### Finding a crystal with a set maximum gap near the Fermi level among point defects in crystals that contain selenium

Aim: among 12 point defects in crystals that contain selenium, find one with a maximum gap near the Fermi level of 0.836 eV (tolerance 0.100 eV). Each candidate is calculated in turn with HSE06, using the unnamed code.

Earlier calculations already give the distance to the site's neighbours of every candidate. Listed below.

```
candidate     crystal structure                             defect  mean distance to neighbours (Å)
SrAgBiSe3                P2_1/m         Sb-doped, cell of 24 atoms                            2.922
Mg2GaCuSe4                I-42m          S-doped, cell of 40 atoms                            2.400
Sn3Pb3Se5S                 P3m1         Bi-doped, cell of 48 atoms                            2.929
Mg2ZnSe2S                Cmc2_1         Hg-doped, cell of 48 atoms                            2.598
BaScCuSe3                  Cmcm          I-doped, cell of 36 atoms                            2.862
BaSc2Se4O12                 P-1         Ga-doped, cell of 38 atoms                            1.763
ScZrAgSe4                  Imma         Al-doped, cell of 28 atoms                            2.583
Sn3TeSe8                      –  Bi-doped, sheet, cell of 36 atoms                            2.923
Ag2HgSiSe2S2                 C2         Br-doped, cell of 32 atoms                            2.296
MgPSe3                        –                    12.5% Si, sheet                            2.240
InCuSe2                   I-42d         Sc-doped, cell of 32 atoms                            2.584
SrCuSeF                  P4/nmm                           12.5% Na                            2.349
```

Earlier results for point defects in crystals that contain selenium show that those with a larger distance to the site's neighbours mostly have a smaller maximum gap near the Fermi level. Used this to choose the next candidate.

The first crystal calculated is Br-doped Ag2HgSiSe2S2, giving 0.938 eV.

The value is too high, so the next pick has a larger distance to the site's neighbours. SrCuSeF with 12.5% Na, with 2.349 Å, gives 2.336 eV.

SrCuSeF with 12.5% Na breaks the rule of thumb, moving away from the target. So the distance to the site's neighbours does not settle the matter by itself. Carrying on. Since the last result is too high, tried I-doped BaScCuSe3 (a larger distance to the site's neighbours, 2.862 Å) and got 1.517 eV.

That is above the target. Moved to a larger distance to the site's neighbours with Bi-doped Sn3Pb3Se5S, at 2.929 Å. Result: 0.232 eV.

Going to a smaller distance to the site's neighbours because the value is too low: Sb-doped SrAgBiSe3, distance to the site's neighbours 2.922 Å, result 1.450 eV.

Result above target. Next candidate Bi-doped Sn3TeSe8, whose distance to the site's neighbours of 2.923 Å is larger. It gives 0.771 eV.

Match found: this is the crystal that was looked for. Search closed.